To identify which of 9 crystals that contain calcium has a Grüneisen parameter of 1.3 within 0.1, we calculate the candidates one at a time with PBE in Quantum ESPRESSO 7.5.

Earlier calculations report the shear modulus of all candidates, and the table below summarises these values.

```
candidate                  shear modulus (GPa)
CaPbS2 (P4/mmm)                          32.31
CaMgS2 (P4/mmm)                          43.03
Ca2Si (antifluorite)                     24.80
CsCaF3 (cubic perovskite)                26.53
CaTe (rock salt)                         23.79
CaMg3O4 (Pm-3m)                          98.61
CaSe (rock salt)                         32.35
CaO (rock salt)                          74.35
CaS (rock salt)                          39.43
```

Earlier results for crystals that contain calcium show that those with a higher shear modulus mostly have a larger Grüneisen parameter, and this trend guides the choice among the candidates.

A first calculation for CaO gives 1.7. To bring the value down, we select CaMgS2, whose shear modulus of 43.03 GPa is lower, and obtain 2.3. Contrary to the rule of thumb, CaMgS2 lands further from the target, which shows that shear modulus is not all that counts. The search goes on. Since the result is too high, the next candidate has a lower shear modulus. For Ca2Si (24.80 GPa), we obtain 1.2. This crystal is the one sought, and the search ends.